Using SIESTA 5.4.2 with PBEsol, we search for the pressure that brings the density of InAg3 (Cu3Au type) to 11.0 g/cm³ within 0.1 g/cm³. Calculations are available only at 0, 5, 10, 15 and 20 GPa.

The first run, at 0 GPa, gives 10.1 g/cm³. 10 GPa is chosen next because the value is too low and pressure raises the density. This run gives 11.0 g/cm³. The result is close enough to the target of 11.0 g/cm³, so no further runs are needed.